Finding a crystal with a chosen bulk modulus among crystals of space group P6_3/mmc that contain sulfur

For a set of 8 crystals of space group P6_3/mmc that contain sulfur, the task is to find one with a bulk modulus of 75.2 GPa, within 2.0 GPa. Candidates are calculated one by one with PET-OMAD-S in UPET 0.3.1.

For each candidate, the volume per atom was already available from earlier calculations:

```
candidate	volume per atom (Å³)
AlInS3	20.425
ScInS2	21.441
LiNbS2	15.375
NaLiS2	19.024
Sn2CS	17.674
BaTaS3	22.605
Hf2SN2	13.888
BaNbS3	22.587
```

The choice was guided by earlier results for crystals of space group P6_3/mmc that contain sulfur, among which those with a larger volume per atom mostly have a lower bulk modulus. We start with Hf2SN2, which gives a bulk modulus of 175.0 GPa. This is too high, so a crystal with a larger volume per atom is next: AlInS3, whose volume per atom is 20.425 Å³. It gives 82.4 GPa. The last two results give a linear estimate of about 20.933 Å³ for the volume per atom. Among the candidates left, ScInS2 is closest with 21.441 Å³, and its result is 52.8 GPa. We stopped after three runs because no untried candidate has a volume per atom between 20.425 Å³ and 21.441 Å³. According to the results and the search rule, this is the range where the wanted crystal should lie. Among the computed crystals, AlInS3 was closest, at 82.4 GPa.